Which strain along [100] under uniaxial stress gives SnSiO4 (P2_1/c) the wanted density

Finding the strain along [100] under uniaxial stress at which the density of SnSiO4 (P2_1/c) is 5.96 g/cm³, within 0.01 g/cm³, took several PBEsol calculations in VASP, which I describe below. The settings open to us are -1, 0, +1 and +2 %, and no other values can be run.

My starting point was +2 %, and the result there was 5.87 g/cm³.

The value so far was too low, and since stretching a crystal usually lowers its density, the next setting had to lie on the side that corrects this. I chose +1 %, which gave 5.90 g/cm³.

A straight line through the last two runs reaches the target at about −1.0 %, and the nearest setting available is −1 %, which gave 5.95 g/cm³.

Since this lies within the tolerance, the search was complete after three runs.